# A search through crystals of space group I-4m2 for a given shear modulus

The task is to pick out, among 8 crystals of space group I-4m2, one with a shear modulus of 28 GPa, within 2 GPa. Each candidate is calculated in turn with PET-OMAD-S+D3(BJ) in UPET 0.3.1.

Earlier calculations already provide the mean nearest-neighbour distance of each candidate, listed in the table below.

| candidate | mean nearest-neighbour distance (Å) |
|---|---|
| LuScV2O8 | 1.7789 |
| AlGa2N3 | 1.9102 |
| Ga4InN5 | 1.9620 |
| AlGa2As2N | 2.2247 |
| Al2BSbAs2 | 2.3300 |
| Zn5Te3Se2 | 2.5013 |
| AlGa2P3 | 2.3371 |
| AlGa2As3 | 2.4298 |

For crystals of space group I-4m2, previous calculations show that those with a larger mean nearest-neighbour distance usually have a lower shear modulus, and the search makes use of this trend. The calculation begins with AlGa2As2N and returns 43 GPa. The value lies above the target. A larger mean nearest-neighbour distance is needed, and AlGa2As3, with 2.4298 Å, gives 37 GPa. That is too high, so the next candidate should have a larger mean nearest-neighbour distance: Zn5Te3Se2, with 2.5013 Å. It gives 25 GPa. After three runs, the search ends without a match. Judging by the results gathered so far and the rule that steered the search, the crystal we are looking for should have its mean nearest-neighbour distance somewhere between 2.4298 Å and 2.5013 Å, yet none of the candidates still untried falls in that window. The nearest result came from Zn5Te3Se2, at 25 GPa.